## Finding the right pressure for a chosen lattice parameter a in Hf5NbCN5 (P3m1)

At which pressure does the lattice parameter a of Hf5NbCN5 (P3m1) reach 3.187 Å, to within 0.003 Å? Calculations with PBE in Quantum ESPRESSO can answer that. Here the choice is restricted: a run can be set up at 0, 4, 8 and 16 GPa, but nowhere else.

A first calculation is made at 0 GPa. It returns 3.216 Å. The result so far is too high, and physics points the way: pressure usually shortens the lattice parameters. Moving accordingly to 8 GPa gives 3.186 Å. That meets the target within the tolerance, so no further runs are needed. Strictly, interpolation between the runs suggests 3.187 Å is hit at about 7.73 GPa.